**Screening crystals of space group P1 for a given effective hole mass**

The question is which of 8 crystals of space group P1 has an effective hole mass within 0.01 mₑ of 0.32 mₑ. HSE06 calculations in the unnamed code are done for one candidate at a time.

From earlier calculations, the band gap of each candidate is known. The values are given in the following table.

```
candidate      band gap (eV)
Zn2HgS3                1.643
Zn2HgTe3               0.674
AlGaCu2SeS3            2.380
Zn2HgSe3               0.971
InCuTeS                0.469
AlInCu2SeS3            1.927
Zn3Be3Te4Se2           2.731
In4Cu4TeSe3S4          0.552
```

Among crystals of space group P1, a larger band gap has mostly gone together with a larger effective hole mass in earlier results, and the choice was made accordingly. The search begins with Zn2HgS3, which gives 0.56 mₑ. Too high a value calls for a smaller band gap. The next candidate, InCuTeS with 0.469 eV, gives 0.28 mₑ. A straight line through the last two results puts the target at a band gap of about 0.637 eV. Of the crystals left, Zn2HgTe3 comes nearest, at 0.674 eV, and gives 0.32 mₑ. This crystal is therefore the one that was looked for.